## Searching among germanium vacancies for a given defect formation energy

Using r2SCAN in the unnamed code, we calculate the defect formation energy of one candidate after another from 13 germanium vacancies until one comes within 0.3 eV of 4.2 eV.

The table below lists the outward shift of the neighbours of each candidate, taken from earlier calculations.

```
candidate  crystal structure                                                defect  mean outward shift of neighbours (Å)
HfNiGe          half-Heusler                          Ge vacancy, cell of 23 atoms                                 0.071
SiGe2C                  P3m1  Ge vacancy (next to 3 Ge and 1 Si), cell of 31 atoms                                −0.410
Hf3Ge2                P4/mbm                          Ge vacancy, cell of 39 atoms                                −0.012
Ag2GeO3                 Pmmn                          Ge vacancy, cell of 23 atoms                                 0.384
PdGe                    Pnma                          Ge vacancy, cell of 31 atoms                                −0.004
MoSiGe                  I4mm                          Ge vacancy, cell of 26 atoms                                −0.008
LiGe2N3               Cmc2_1                          Ge vacancy, cell of 35 atoms                                 0.133
SiGe2Pb                   Cm            Ge vacancy (site 3 of 4), cell of 31 atoms                                −0.291
WMoSi3Ge                Amm2                          Ge vacancy, cell of 35 atoms                                −0.061
TiPdGe                 P-62m  Ge vacancy (next to 6 Pd and 3 Ti), cell of 26 atoms                                −0.189
Si2GeC                  P3m1                          Ge vacancy, cell of 35 atoms                                −0.388
CuIrGeS4                Imma                          Ge vacancy, cell of 27 atoms                                 0.022
Si2GeN4                 Imma                          Ge vacancy, cell of 55 atoms                                 0.068
```

Since earlier results for germanium vacancies show the defect formation energy mostly to be higher when the outward shift of the neighbours is larger, the candidates are chosen with this in mind.

1. First, the Ge vacancy in MoSiGe is calculated, giving 2.5 eV.
2. As the result lies below the target, the next choice is the Ge vacancy in LiGe2N3, with a larger outward shift of the neighbours of 0.133 Å. It gives 8.8 eV.
3. Assuming a straight line through the last two results gives an estimated outward shift of the neighbours of 0.030 Å. Of the candidates still open, the Ge vacancy in CuIrGeS4, with 0.022 Å, is closest. It gives 3.5 eV.
4. The last two results, taken on a straight line, point to an outward shift of the neighbours of about 0.037 Å. We therefore take the Ge vacancy in Si2GeN4, whose outward shift of the neighbours of 0.068 Å is nearest, and obtain 6.8 eV.

The search ends here without a match. Judging by the results so far and the rule that guided the search, the crystal sought should have an outward shift of the neighbours between 0.022 Å and 0.068 Å, yet none of the candidates still untried falls in that range. The closest result was that of the Ge vacancy in CuIrGeS4, at 3.5 eV.